### Finding the biaxial strain in the (001) plane that gives Mg2C3 (Pnnm) a wanted minimum direct gap

Here we search for the biaxial strain in the (001) plane that gives Mg2C3 (Pnnm) a minimum direct gap of 3.56 eV, within 0.03 eV, using LMBJ in VASP. All structures had first been relaxed with a separate method, HSE06. The choice is limited to -2, -1, 0, +1 and +2 %, the only settings at which runs can be made.

A first run at 0 % gives 3.28 eV. This is below the target, but one point does not give a direction. A second run at +2 % gives 3.00 eV. A straight line through the last two runs reaches the target at about -2.0 %. The nearest available setting is -2 %, which gives 3.56 eV. This meets the target within the tolerance, and the search ends.